This entry records a search among 15 crystals of space group R-3c for one with a volume per atom of 18.14 Å³, within 0.30 Å³. Candidates are calculated one after another with r2SCAN, using the unnamed code. The table below gives the known mean atomic mass of every candidate.

| candidate | mean atomic mass (u) |
|---|---|
| LiWO3 | 47.8 |
| LaInO3 | 60.3 |
| La2O3 | 65.2 |
| AlBiO3 | 56.8 |
| Ti2O3 | 28.7 |
| ScBO3 | 20.8 |
| ScTiO3 | 28.2 |
| LiOsO3 | 49.0 |
| AlBO3 | 17.2 |
| LiTaO3 | 47.2 |
| TeSe3 | 91.1 |
| LaAlO3 | 42.8 |
| LaGaO3 | 51.3 |
| TaAgO3 | 67.4 |
| GdAl7Au3 | 85.2 |

The choice is guided by earlier results for crystals of space group R-3c: in these, the volume per atom is mostly larger where the mean atomic mass is higher. The search starts with LiOsO3, which gives 9.77 Å³. As the result is too low, the search moves to a higher mean atomic mass, choosing TeSe3 (91.1 u). This gives 25.13 Å³. A linear estimate from the last two results points to a mean atomic mass of roughly 71.9 u. The closest remaining candidate is TaAgO3, at 67.4 u, which gives 12.12 Å³. The last two results, joined by a straight line, reach the target at a mean atomic mass of approximately 78.4 u. The next candidate is therefore GdAl7Au3 (85.2 u), giving 17.94 Å³. This is the crystal being sought, so the search ends here.